Picking a crystal by elastic constant C33 from among crystals that contain molybdenum

Among 15 crystals that contain molybdenum, we are looking for one with an elastic constant C33 of 379.24 GPa, within 20.00 GPa. We compute the elastic constant C33 for one crystal after another, using PET-OMat-S in UPET 0.3.1.

Here is the volume per atom for each candidate, known from earlier calculations:

| candidate | structure | volume per atom (Å³) |
|---|---|---|
| VMoB4 | P-6m2 | 8.80 |
| VMo4Si2Ge | I4/mcm | 14.40 |
| TiNbMo2O10 | P4mm | 14.58 |
| Nb5Mo3 | R32 | 17.68 |
| NbMo5N6 | P-3m1 | 10.22 |
| CrAlMoC | P6_3mc | 12.34 |
| Ni2CuMo | P-6m2 | 12.45 |
| TlMo6Te8 | R-3 | 26.19 |
| Pt4Mo | I4/m | 15.46 |
| CoNi2Mo2Si4 | P3m1 | 14.08 |
| ZrTiMoN3 | P3m1 | 10.58 |
| Hf2TiMoN4 | I4/mmm | 10.84 |
| ZrMoSiC | R3m | 14.60 |
| CoNiMo | P3m1 | 12.59 |
| NbMoSi2 | R-3m | 16.36 |

For crystals that contain molybdenum, earlier results suggest that a larger volume per atom mostly goes with a lower elastic constant C33. That tells us which candidate to try.

Our first choice is NbMoSi2, and we get 143.21 GPa. This is below the target. The next crystal is Hf2TiMoN4, whose volume per atom of 10.84 Å³ is smaller. It gives 582.58 GPa. If we draw a straight line through the last two points, the target sits near a volume per atom of 13.39 Å³. The nearest remaining candidate is CoNi2Mo2Si4, at 14.08 Å³, which gives 240.29 GPa. The linear estimate from the last two results is a volume per atom of about 12.76 Å³. We take CoNiMo (12.59 Å³), the closest one left, and get 381.55 GPa. That matches the target of 379.24 GPa, and we can stop after four runs.